For ZnO (zinc blende), we look for the biaxial strain in the (111) plane at which the minimum direct gap comes to 0.534 eV within 0.006 eV. All runs use PBEsol and are done in FLEUR MaX-R8.1. Runs can be done at 0, +1, +2 and +3 %, but not at any setting in between or beyond.

At +1 %, the first result is 0.575 eV.

That is too high, and one run does not show which way to go, so a second run is made at 0 %. It gives 0.614 eV.

From a straight line through the two latest results, the target should be reached at about +2.1 %. Running at +2 %, the nearest option, gives 0.533 eV.

That falls close enough to 0.534 eV, and the search is done.